Among 10 crystals of space group Pmmm that contain carbon, one with a density of states near the Fermi level of 0.140 states/eV per atom, within 0.030 states/eV per atom, is sought. Calculations use PBEsol in VASP, one candidate per run.

Earlier calculations provide the following mean nearest-neighbour distances for the candidates.

| candidate | mean nearest-neighbour distance (Å) |
|---|---|
| Zn4Fe4CO | 2.10 |
| Hf3TiC4 | 2.25 |
| ZrHf3C4 | 2.30 |
| Lu2CoPtC2 | 2.04 |
| Fe4Co4CO | 2.00 |
| ErScC4 | 1.87 |
| Ti4CN3 | 2.11 |
| YHfC4 | 1.89 |
| Lu2CoIrC2 | 2.03 |
| Hf2TaNbC4 | 2.21 |

Earlier results for crystals of space group Pmmm that contain carbon mostly pair a larger mean nearest-neighbour distance with a lower density of states near the Fermi level. The next candidate is chosen on that basis.

1. Starting with Ti4CN3, the calculated density of states near the Fermi level is 0.388 states/eV per atom.
2. To bring the value down, Hf2TaNbC4 (mean nearest-neighbour distance 2.21 Å, so larger) is tried: 0.395 states/eV per atom.
3. For Hf2TaNbC4, the result departs from the target despite its mean nearest-neighbour distance. The search goes on. ZrHf3C4 follows, chosen for its larger mean nearest-neighbour distance of 2.30 Å. Result: 0.144 states/eV per atom.

This is close enough to 0.140 states/eV per atom. The crystal sought has been found after three runs.